There are 13 crystals of three elements to choose from. We look for one with a Debye temperature of 389.0 K, within 20.0 K, calculating one candidate at a time with PET-OMat-S in UPET.

Previous calculations supply the mean nearest-neighbour distance for all candidates. They are listed below.

```json
[
  {"candidate": "HfCuSn", "structure": "P-62m", "mean nearest-neighbour distance (Å)": 2.73},
  {"candidate": "Pb7Te2S5", "structure": "C2/m", "mean nearest-neighbour distance (Å)": 3.01},
  {"candidate": "La2GaIn", "structure": "P4/mmm", "mean nearest-neighbour distance (Å)": 3.32},
  {"candidate": "CsCu4As3", "structure": "P4/mmm", "mean nearest-neighbour distance (Å)": 2.58},
  {"candidate": "Sc3AlN4", "structure": "Pmmm", "mean nearest-neighbour distance (Å)": 2.17},
  {"candidate": "KCaF3", "structure": "cubic perovskite", "mean nearest-neighbour distance (Å)": 2.43},
  {"candidate": "Rh4SnAs", "structure": "R-3m", "mean nearest-neighbour distance (Å)": 2.48},
  {"candidate": "NbCrO4", "structure": "Cmmm", "mean nearest-neighbour distance (Å)": 2.01},
  {"candidate": "Si5PbN8", "structure": "Pm", "mean nearest-neighbour distance (Å)": 1.77},
  {"candidate": "Zn2HgTe3", "structure": "P3m1", "mean nearest-neighbour distance (Å)": 2.71},
  {"candidate": "Al2CoNi", "structure": "Cmmm", "mean nearest-neighbour distance (Å)": 2.48},
  {"candidate": "NiPtMo", "structure": "Imm2", "mean nearest-neighbour distance (Å)": 2.65},
  {"candidate": "CaZn3Ga", "structure": "I4mm", "mean nearest-neighbour distance (Å)": 2.68}
]
```

Among crystals of three elements, a larger mean nearest-neighbour distance has in earlier results mostly gone together with a lower Debye temperature. The search draws on this tendency.

For NbCrO4, the first candidate, the calculation yields 595.8 K.

The value lies above the target. A larger mean nearest-neighbour distance is called for, and KCaF3, at 2.43 Å, gives 400.5 K.

This value is close enough to the target of 389.0 K. The search among the crystals ends here.